### Which thickness of a film with (11-20) faces yields the wanted ionisation energy in BeSe (wurtzite)

At what thickness of a film with (11-20) faces does the ionisation energy of BeSe (wurtzite) reach 6.41 eV, within 0.03 eV? Calculations with HSE03 in VASP 6.6.1 answer this. All crystal structures had been relaxed with PBE before these calculations. Runs are possible only at 3.7, 7.3, 11 and 14.6 Å.

The first run, at 3.7 Å, gives 7.02 eV. The value from the first run is too high. That run used an extreme setting, so every remaining setting lies on one side. We try 11 Å next and get 6.52 eV. The value moved toward the target but did not reach it. A run further on, at 14.6 Å, gives 6.42 eV. That is within the tolerance, so no further run is needed. Total: three runs.

Here are all the runs, in the order they were done.

| thickness (Å) | ionisation energy (eV) |
|---|---|
| 3.7 | 7.02 |
| 11 | 6.52 |
| 14.6 | 6.42 |